Which of 15 crystals that contain vanadium attains a shear modulus of 90.7 GPa, within a tolerance of 4.0 GPa? Candidates are calculated in turn, at the PET-OMat-S level in UPET 0.3.1.

From earlier work, the formation energy is available for each of the candidates, and is collected in the following table.

\begin{tabular}{lr}
\hline
candidate & formation energy (eV/atom) \\
\hline
VCrP8 (C2) & -0.32 \\
VNiSi (half-Heusler) & -0.36 \\
V3Ga2WC2 (P3m1) & -0.42 \\
VCo2Si2 (I4/mmm) & -0.35 \\
Ti2NbVCr2N6 (P-3m1) & -1.06 \\
VMoC2 (P3m1) & -0.19 \\
VBC (P-6m2) & -0.17 \\
TiVW2N2 (C222\_1) & -0.60 \\
VPdSiGe (Pm) & -0.32 \\
Zr3V2CN4 (R-3m) & -1.34 \\
Ta2NbV3N6 (P-6) & -1.08 \\
Ta2VCN2 (Amm2) & -0.85 \\
TiVCr4C4 (C2/m) & -0.30 \\
HfV3Si4 (Pm) & -0.47 \\
Zr7V (P-6m2) & 0.11 \\
\hline
\end{tabular}

Among crystals that contain vanadium, a higher formation energy has generally gone together with a lower shear modulus in earlier results. The search makes use of this. The first candidate is VMoC2, whose shear modulus comes out at 183.8 GPa. This is too high, so a crystal with a higher formation energy is taken next: Zr7V, whose formation energy is 0.11 eV/atom. It gives 21.6 GPa. A linear estimate places the target at a formation energy of about -0.02 eV/atom, and the remaining candidate nearest to it is VBC, whose formation energy is -0.17 eV/atom. Its result is 93.2 GPa. As the value lies within the tolerance of the target, this crystal is the one sought, found after three runs.